# Picking from crystals that contain zinc the crystal closest to a target bulk modulus

Target: a bulk modulus of 60 GPa, give or take 1 GPa. Candidates: 10 crystals that contain zinc. Method: PET-MAD-S 1.6+D3(BJ) in UPET 0.3.1, one crystal per run.

Known mean nearest-neighbour distances of the candidates, from earlier calculations:

```
candidate           mean nearest-neighbour distance (Å)
ZnSe (R3m)                                       2.4387
ZnTe (R3m)                                       2.6269
ZnTe (zinc blende)                               2.6293
ZnS (R3m)                                        2.3219
Rb2CaZnF6 (P4/mmm)                               2.2449
ZnBeGaCuS4 (I-4)                                 2.1788
ZnAlPS (R3m)                                     2.3077
Rb2BaZnF6 (P4/mmm)                               2.3361
Zn3HgS4 (P3m1)                                   2.3457
Zn2Cd3Se2S3 (R3m)                                2.4509
```

In earlier results for crystals that contain zinc, mean nearest-neighbour distance and bulk modulus mostly move in opposite directions: a larger mean nearest-neighbour distance, a lower bulk modulus. That tells us where to look.

First candidate: Zn3HgS4. Its bulk modulus comes out at 72 GPa.

Since that is too high, we pick a crystal with a larger mean nearest-neighbour distance, namely ZnSe at 2.4387 Å. It gives 63 GPa.

Linear estimate from the last two results: a mean nearest-neighbour distance of about 2.4697 Å. The closest remaining candidate is Zn2Cd3Se2S3 (2.4509 Å). Result: 61 GPa.

That fits, so the search stops with this crystal after three runs.